At which strain along [110] under uniaxial stress does the volume per atom of Zn4SiGeO8 (I-4) reach 11.78 Å³, within 0.01 Å³? Rigid-ion Morse calculations in LAMMPS answer this. Calculations are available only at the following settings: -1, 0, +1 and +2 %.

Starting at +1 %, the value comes out as 11.74 Å³.

The result is too low, and because stretching a crystal usually gives it more volume, the next setting is +2 %. It yields 11.78 Å³. The result meets the target of 11.78 Å³ within the tolerance, so no further run is needed. The search took two runs.